**Screening crystals with the half-Heusler structure by minimum optical phonon frequency**

The aim was to find which of 13 crystals with the half-Heusler structure had a minimum optical phonon frequency of 237 cm⁻¹, within 4 cm⁻¹. The minimum optical phonon frequency was calculated for one candidate at a time with PET-OMAD-S in UPET. Earlier calculations had already given the volume per atom for every candidate. These values are shown in the table.

| candidate | volume per atom (Å³) |
|---|---|
| LiMgSb | 23.89 |
| LiZnP | 15.20 |
| TiIrSb | 19.09 |
| TiRhSb | 18.60 |
| LiGaGe | 17.45 |
| YNiBi | 21.75 |
| MgCuSb | 19.48 |
| NbFeBi | 18.06 |
| LuZnSn | 22.45 |
| ZrCoAs | 16.10 |
| YPtBi | 24.47 |
| ZrPdSn | 20.89 |
| YPdBi | 24.25 |

Among crystals with the half-Heusler structure, a larger volume per atom had mostly gone with a lower minimum optical phonon frequency in earlier results. The search used this as a guide, within crystals with the half-Heusler structure only.

The first candidate was LiGaGe, with a calculated minimum optical phonon frequency of 213 cm⁻¹. Too low. A smaller volume per atom was sought, and LiZnP, at 15.20 Å³, gave 237 cm⁻¹. This was the crystal sought, and the search for 237 cm⁻¹ ended after two runs.